Among 10 crystals of space group P-6, one with a bulk modulus of 161 GPa, within 8 GPa, is sought. Candidates are calculated one at a time with PET-OMat-S in UPET 0.3.1. For each candidate, the volume per atom from earlier calculations is as follows.

\begin{tabular}{lr}
\hline
candidate & volume per atom (Å³) \\
\hline
Ca3Ag3SbP2 & 21.957 \\
Pd3Pt3SiGe2 & 15.483 \\
Ca3Ag3AsP2 & 20.746 \\
CdW6PbSe6 & 22.207 \\
Mg5Co9As7 & 14.144 \\
Ta2VN3 & 10.837 \\
Ti3CrMo2N6 & 10.308 \\
Ca3Ag3BiP2 & 22.514 \\
Ta2VP3 & 17.063 \\
Ru6SiGe2 & 14.313 \\
\hline
\end{tabular}

In earlier results for crystals of space group P-6, the bulk modulus is mostly lower where the volume per atom is larger. Candidates are chosen accordingly.

1. Starting with Ca3Ag3BiP2 gives 55 GPa.
2. Too low, hence a smaller volume per atom. Ta2VP3, at 17.063 Å³, gives 142 GPa.
3. The last two results, joined by a straight line, reach the target at a volume per atom of about 15.873 Å³. Of the remaining crystals, Pd3Pt3SiGe2 with 15.483 Å³ is closest. It gives 173 GPa.

Search ended without a match after three runs. From the results and the search rule, the wanted crystal should have a volume per atom between 15.483 Å³ and 17.063 Å³, but no untried candidate falls in that range. Closest result: Pd3Pt3SiGe2, at 173 GPa.